**Selecting among crystals that contain tungsten by shear modulus**

Which of 13 crystals that contain tungsten reaches a shear modulus of 84 GPa, within 4 GPa? Candidates are calculated one after another with PET-OMat-S in UPET.

The candidates and their volumes per atom, from earlier calculations:

| candidate | volume per atom (Å³) |
|---|---|
| CrWP2 (P3m1) | 13.6 |
| Nb3VWC5 (R3m) | 10.8 |
| RuWO5 (Amm2) | 13.4 |
| Zr2VW3Si3 (Amm2) | 16.1 |
| Ti2CrWC4 (R-3m) | 9.8 |
| Li2AlInW4O16 (C2) | 11.4 |
| Co6W (I4/mmm) | 11.6 |
| Ta2W4CN5 (Cm) | 10.6 |
| W2MoSi4Ge2 (C2/m) | 14.2 |
| TiTa4Al18W (Cmmm) | 15.8 |
| Ni5IrWMo (Amm2) | 12.4 |
| TaV4WC6 (P-6) | 9.8 |
| MgWN2 (P6_3/mmc) | 9.9 |

For crystals that contain tungsten, earlier results link a larger volume per atom to a lower shear modulus in most cases. This trend guides which candidate comes next.

Starting with Co6W, the calculated shear modulus is 95 GPa. To bring the value down, Ni5IrWMo (volume per atom 12.4 Å³, so larger) is tried: 97 GPa. The rule of thumb fails for Ni5IrWMo: its result is further from the target. Factors besides volume per atom play a part. To bring the value down, RuWO5 (volume per atom 13.4 Å³, so larger) is tried: 87 GPa. The target is met within the tolerance, and this crystal ends the search.